### Finding the biaxial strain in the (001) plane that gives NaF (rock salt) its wanted density

For NaF (rock salt), we search for the biaxial strain in the (001) plane that yields a density of 2.82 g/cm³ within 0.01 g/cm³, running PBEsol calculations in VASP. Only the settings -1.6, -0.8, 0, +0.8 and +1.6 % enter the calculations, so the answer must come from among them.

Starting at +1.6 %, we find 2.74 g/cm³. The current result is too low, and stretching a crystal usually lowers its density. The next run therefore uses +0.8 % and yields 2.78 g/cm³.

A straight line through the last two runs reaches the target at about 0.00 %. The nearest available setting is 0 %, and it gives 2.81 g/cm³. This meets the target of 2.82 g/cm³ within the tolerance, so no further runs are needed.

The runs discussed above appear in order in the following table.

| strain (%) | density (g/cm³) |
|---|---|
| 1.6 | 2.74 |
| 0.8 | 2.78 |
| 0 | 2.81 |